Biaxial strain in the (001) plane required for a target volume per atom in CoNi4Si10 (I4/mmm)

For CoNi4Si10 (I4/mmm), the biaxial strain in the (001) plane is varied until the volume per atom is within 0.007 Å³ of 12.973 Å³. The runs use PBEsol in CP2K. Results can be obtained for -0.5, 0, +0.5 and +1 %, and for no setting in between or beyond.

At +0.5 %, the first calculation gives 13.018 Å³. The last result is too high. Given that stretching a crystal usually gives it more volume, the search moves to -0.5 %. This setting yields 12.935 Å³.

A straight line through the last two runs reaches the target at about -0.04 %. The nearest available setting is 0 %, which gives 12.974 Å³. With this result the target of 12.973 Å³ is met within the tolerance, after three runs in total.